I want the biaxial strain in the (0001) plane at which SiC (R3m) has a volume per atom of 10.79 Å³, to within 0.04 Å³. The runs are PBEsol calculations in VASP 6.6.1. My calculations are restricted to -2.4, -1.2, 0, +1.2 and +2.4 %, so the answer has to come from those runs.

Run 1, at 0 %, gives 10.35 Å³. Stretching a crystal usually gives it more volume. With the current value too low, that points me to +1.2 %, and the run there gives 10.57 Å³.

Taking the last two points as a straight line puts the target at roughly +2.4 %, so I go to +2.4 %, the nearest setting. It gives 10.80 Å³. The result matches the target of 10.79 Å³ closely enough, so I end the search.